Pressure as a handle on the lattice parameter a of Li2BiSbS4 (Pmma)

We look for the pressure at which Li2BiSbS4 (Pmma) has a lattice parameter a of 5.511 Å, within 0.002 Å, using r2SCAN+rVV10 in VASP 6.6.1. The set of possible settings is limited to 0, 0.5, 1 and 1.5 GPa.

We start at 0 GPa and obtain 5.538 Å. So far the result is too high, and pressure usually shortens the lattice parameters. That points to 0.5 GPa as the next setting. It gives 5.523 Å.

A straight line through the two latest results hits the target at about 0.90 GPa. The closest setting is 1 GPa, with a result of 5.510 Å. That is close enough to the target of 5.511 Å, and the search stops.

The following table gives each of these runs in turn, from first to last.

| pressure (GPa) | a (Å) |
|---|---|
| 0 | 5.538 |
| 0.5 | 5.523 |
| 1 | 5.510 |